### Finding the pressure that gives ReMoSe4 (P-6m2) a chosen lattice parameter c

The aim is a lattice parameter c of 12.683 Å for ReMoSe4 (P-6m2), within 0.030 Å, and the setting to vary is the pressure. Each run is a rev-vdW-DF2 calculation in VASP. Runs are possible at 0, 1.5, 3 and 6 GPa, and at no other settings.

To start, I take 0 GPa and get 12.852 Å.

So far the result is too high, and I know that pressure usually shortens the lattice parameters. That points me to 1.5 GPa. It gives 12.674 Å. This is close enough to the target of 12.683 Å, and the search ends after two runs.